We sought, among 12 crystals of space group Immm that contain oxygen, a crystal with a band gap of 2.798 eV to within 0.100 eV. Candidates were calculated one after another with r2SCAN using GPAW. Values of the formation energy from earlier calculations are collected for all candidates in the following table.

| candidate | formation energy (eV/atom) |
|---|---|
| HfSi2SnO8 | -2.64 |
| Sr2CuS2O | -1.82 |
| HfTiSi2O8 | -3.03 |
| HfSi2GeO8 | -2.64 |
| Zr3SiO8 | -3.37 |
| Sc2TaNbO8 | -3.38 |
| Zr2HfSiO8 | -3.37 |
| Ba2PdO3 | -2.14 |
| ZrTi3O8 | -3.38 |
| ZrHf2O6 | -3.72 |
| SiSn3O8 | -2.03 |
| ZrSi2O6 | -2.34 |

Earlier results establish a tendency within crystals of space group Immm that contain oxygen: those with a higher formation energy mostly have a smaller band gap. The candidates were chosen with this in mind.

The calculation for HfTiSi2O8, taken first, gives 1.863 eV.

With the value below the target, the search moved to Sc2TaNbO8, a crystal with a lower formation energy (-3.38 eV/atom), which gives 2.702 eV.

With 2.702 eV, Sc2TaNbO8 meets the target of 2.798 eV after two runs.